The question now is at which biaxial strain in the (010) plane the density of Ti4CN3 (Pmmm) reaches 5.68 g/cm³, to within 0.01 g/cm³. I answer it with LDA calculations in VASP 6.6.1. Keep in mind that the only settings I am able to compute are -3, -2, -1 and 0 %.

The first run, at −1 %, gives 5.59 g/cm³. So far the result is too low, and I know that stretching a crystal usually lowers its density. That points me to −3 %. It gives 5.77 g/cm³. The linear estimate from the last two runs is about −2.0 %. The nearest setting I can use is −2 %, and there I obtain 5.68 g/cm³. The result lies within the tolerance of the target, so I am done after three runs.

All the runs I went through are set out below in the order in which they were done.

```
strain (%)  density (g/cm³)
−1                     5.59
−3                     5.77
−2                     5.68
```